Target in-plane stress of Mn2MoSnO7 (Cm): search over the biaxial strain in the (001) plane

This search seeks the biaxial strain in the (001) plane for which the in-plane stress of Mn2MoSnO7 (Cm) equals −3.2 GPa within 0.3 GPa. All runs are LDA calculations in VASP. Only the settings -2, -1, +1 and +2 % are available for calculation.

The first run, at −1 %, gives −1.7 GPa. The last result was too high. The relevant physical fact is that more stretching needs more tensile stress. Accordingly, −2 % was chosen next. This run gave −3.4 GPa. The target is met at −2 %, with −3.4 GPa. In total, two runs were made. Interpolation between the runs puts exactly −3.2 GPa at about −1.88 %.